The aim is the biaxial strain in the (0001) plane at which Ge3N4 (P31c) has a band gap of 2.35 eV, to within 0.02 eV. Calculations use PBE in GPAW 26.7.0. Only the settings -2.4, -1.6, -0.8 and 0 % are available for calculation, and no values in between can be run.

The first run, at 0 %, gives 2.01 eV.

The search began at the limit of the available settings, and the result there was too low. With only one direction left open, the next run took -0.8 % and returned 2.19 eV.

Drawing a straight line through the last two results puts the target near -1.51 %. The run at -1.6 %, the nearest setting, gives 2.34 eV.

The target is met at -1.6 %, with 2.34 eV. That took three runs.